At which biaxial strain in the (0001) plane does GaN (wurtzite) have a maximum zone-centre phonon frequency without LO shift of 622 cm⁻¹, within 1 cm⁻¹? Calculations with SevenNet-0 in SevenNet provide the answer. Runs exist for 0, +1.2, +2.4 and +3.6 % and for no other settings, so the question has to be answered on this grid.

A first calculation at 0 % yields 633 cm⁻¹. Since the first run, made at the end of the range, gave a value that was too high, every setting that could lower it lies on the same side. We take +2.4 % next and find 626 cm⁻¹. From a straight line through the two latest points, the target should lie near +3.8 %. The closest setting available, +3.6 %, yields 623 cm⁻¹. This agrees with the target within the tolerance, which concludes the search.